Biaxial strain in the (0001) plane needed for a given strain normal to the plane in Gd2O3 (P-3m1)

Target for Gd2O3 (P-3m1): strain normal to the plane of 0.562 %, tolerance 0.100 %. The setting varied is biaxial strain in the (0001) plane. Calculations use SevenNet-l3i5 in SevenNet. Only -1, -0.5, +0.5 and +1 % are open for calculation.

Starting at +0.5 %: −0.577 %. Current result: too low. Because a crystal that is stretched in a plane usually gets thinner across it, −0.5 % is the setting to try next. The run gives 0.566 %. Close enough to the target of 0.562 %. Search finished. An interpolation puts exactly 0.562 % at roughly −0.497 %.